At what biaxial strain in the (001) plane does the minimum direct gap of ScN (rock salt) come to 1.941 eV, within 0.004 eV? To find out, we ran HSE06 calculations in Quantum ESPRESSO 7.5 at several settings. The crystal structures used here had been relaxed beforehand with PBE. The settings open to us are -1, 0, +1 and +2 %, and no runs are possible in between.

Starting from 0 %, the result is 1.996 eV. The value is too high, and one run cannot show which direction helps, so we add a run at +1 %, giving 2.008 eV. That moved away from the target, so we turn around and try -1 %, which yields 1.940 eV. That is close enough to the target of 1.941 eV, and no further runs are needed.